The task is to identify, from 11 crystals of four elements, a crystal whose formation energy equals −2.58 eV/atom within 0.09 eV/atom. I proceed candidate by candidate, calculating the formation energy with SevenNet-0 in SevenNet.

For each candidate I already have the volume per atom from previous calculations, which the following table lists.

```
candidate	structure	volume per atom (Å³)
Ba2NaRuO6	Fm-3m	14.61
Sr2NbInO6	P4/mmm	14.26
ZrHfPb2O6	Pmm2	14.89
NiIr3Si2Ge2	Fmm2	14.29
ScAlAsP	Pmm2	24.74
Ga2Cd3GeO8	Cm	12.72
LuYTi2O6	P4/mmm	11.70
Sc2GaInN4	P4/mmm	11.57
Ca2MgSbN	P4/mmm	20.99
Al2Ga3InAs6	Cm	24.63
Rb3K3Cu2O2	P-4m2	33.40
```

My choice is guided by earlier results for crystals of four elements, in which those with a larger volume per atom mostly also show a higher formation energy.

The first candidate is LuYTi2O6, with a formation energy of −2.92 eV/atom. As the value is too low, I went on to Sr2NbInO6, whose volume per atom of 14.26 Å³ is larger. The calculation gives −2.52 eV/atom. The search is over: this is the crystal that meets the target of −2.58 eV/atom.